### Looking for the share of Ti replaced by V that gives Ti3Cr2N5 (C2/m) the wanted volume per atom

At which share of Ti replaced by V does the volume per atom of Ti3Cr2N5 (C2/m) come to 9.12 Å³, give or take 0.03 Å³? We answer this with PET-OMat-S runs in UPET. The available settings are limited to 0, 33.3, 66.7 and 100 %, and the answer must be sought among these.

At 100 % the first run comes out at 8.76 Å³. First run was at the edge of the available settings, and the value fell short. That leaves only settings on one side to try. Running 33.3 % next: 9.13 Å³. This falls within the tolerance of the target, and the search ends after two runs. By interpolation between runs, 9.12 Å³ exactly would sit at about 35.1 %.